The biaxial strain in the (0001) plane is varied until the density of LiAlO2 (R-3m), calculated with PBE in VASP, lies within 0.009 g/cm³ of 3.378 g/cm³. The choice is limited to -1, 0, +1 and +2 %, since runs are possible only there.

Starting at 0 %, the value is 3.314 g/cm³.
So far the result is too low, and stretching a crystal usually lowers its density. The search therefore continues with −1 %, giving 3.374 g/cm³.
This meets the target of 3.378 g/cm³ within the tolerance after two runs.